The aim was to find the share of In replaced by Ga for which the volume per atom of Y3AlIn4N8 (C222) equals 12.89 Å³ to within 0.07 Å³. To this end, SevenNet-l3i5+D3(BJ) calculations were run with SevenNet. Only the settings 0, 25, 50, 75 and 100 % can be used for the runs.

The first run, at 25 %, gave 12.63 Å³.

With the value below the target and only one run available, a second point was required. At 50 %, 12.33 Å³ was obtained.

A linear estimate from the two most recent runs gives about 3 %. Since 0 % is the nearest available setting, it was used. The result was 12.91 Å³.

The search was concluded at 0 %, where 12.91 Å³ meets the target of 12.89 Å³. Altogether, three runs were needed.